# Screening of crystals that contain yttrium for a target elastic constant C11

This section describes a search among 11 crystals that contain yttrium for an elastic constant C11 of 332.69 GPa (tolerance 10.00 GPa). Candidates were calculated sequentially with PET-MAD-S 1.6+D3(BJ) in UPET.

The volume per atom of each candidate, as known from earlier calculations, is listed in the table below.

| candidate | structure | volume per atom (Å³) |
|---|---|---|
| YSc4N5 | I4/m | 11.833 |
| YInN2 | R3m | 16.864 |
| YAlInN3 | P3m1 | 11.630 |
| YSc2AlN4 | R3m | 11.182 |
| Y2ScInN4 | R3m | 13.143 |
| YIn2N3 | P-3m1 | 13.026 |
| NaYF4 | R-3m | 13.606 |
| YGa2N3 | P-3m1 | 10.932 |
| Y4As2S3 | P-6m2 | 25.358 |
| YAlN2 | P4/mmm | 11.918 |
| YScInN3 | I4mm | 12.817 |

For crystals that contain yttrium, earlier calculations indicate that the elastic constant C11 is mostly lower where the volume per atom is larger. This relation informed the order in which candidates were examined. We began with YScInN3, obtaining an elastic constant C11 of 349.05 GPa. Being above the target, this result points to a larger volume per atom. NaYF4, with 13.606 Å³, was therefore calculated next and gives 146.75 GPa. As the result falls short of the target, we turned to YIn2N3, whose volume per atom is smaller (13.026 Å³). The calculated value is 332.02 GPa. This is the crystal sought, identified after three runs.